The aim is to find, among 14 crystals that contain ruthenium, one with a maximum zone-centre phonon frequency without LO shift of 395.40 cm⁻¹, within 20.00 cm⁻¹. Candidates are calculated one by one with PBEsol in VASP. The following table gives the known mean atomic mass of every candidate.

| candidate | structure | mean atomic mass (u) |
|---|---|---|
| PtRuO4 | Cmmm | 60.02 |
| TaNbRuW | F-43m | 139.69 |
| RuWO4 | Cmmm | 58.15 |
| NbAlCoRu | P4mm | 69.97 |
| HfNiRuSi2 | I-4m2 | 78.88 |
| TiRu | P4/nmm | 74.47 |
| NbAl2Ru3 | P-3m1 | 75.01 |
| TiPtRuSi2 | I-4m2 | 80.04 |
| RuSbAs | Pmn2_1 | 99.25 |
| RuB2 | Pmmn | 40.90 |
| Al2CuRu3 | P-3m1 | 70.12 |
| TiRuSb2O6 | C2/m | 48.85 |
| NiRu2Si6 | I4/mmm | 47.70 |
| Nb2CuRu | P4/mmm | 87.61 |

For crystals that contain ruthenium, previous results link a higher mean atomic mass to a lower maximum zone-centre phonon frequency without LO shift in most cases, which informs the next choice. The search starts with RuSbAs, which gives 287.90 cm⁻¹. The value is below the target, so Nb2CuRu comes next. Its mean atomic mass, 87.61 u, is lower, and its result is 215.54 cm⁻¹. With Nb2CuRu, the result went the wrong way, so the mean atomic mass is not all that counts. The search goes on from here. Since the value is below the target, a candidate with a lower mean atomic mass follows: NbAlCoRu, at 69.97 u. Result: 381.36 cm⁻¹. This crystal meets the criterion, so no further candidates are checked.